# Dependence of the in-plane stress of TiSe2 (CdI2 type) on biaxial strain in the (0001) plane

Calculations with LDA, performed in CP2K, were used to establish at which biaxial strain in the (0001) plane the in-plane stress of TiSe2 (CdI2 type) came to 1.0 GPa within a tolerance of 0.2 GPa. No settings other than -1.5, -0.75, +0.75 and +1.5 % could be used for the runs.

At +1.5 %, the initial calculation yielded 2.1 GPa.

The current value was too high, and because more stretching needs more tensile stress, the search turned to the side this implied. At −0.75 % the result was −1.1 GPa.

A straight line through the last two results reached the target at about +0.73 %. The nearest available setting was +0.75 %, which gave 1.1 GPa.

This value satisfied the tolerance set for the target, and the search finished after three runs in total.